The task is to find the pressure at which H6C14SN2OF2 (P-1) has a maximum zone-centre phonon frequency without LO shift of 3193 cm⁻¹, within 2 cm⁻¹. The runs use PET-MAD-S 1.6+D3(BJ) in UPET 0.3.1. The calculations can be done at 0, 1, 2, 3 and 4 GPa and at no other setting.

At 1 GPa, the first run gives 3207 cm⁻¹. Too high. A single run cannot tell which way to go. The next run is at 3 GPa: 3227 cm⁻¹.

Draw a straight line through the last two results. It meets the target at roughly −0.4 GPa. Next run: 0 GPa, giving 3193 cm⁻¹. The result is close enough to the target 3193 cm⁻¹. No further run is needed.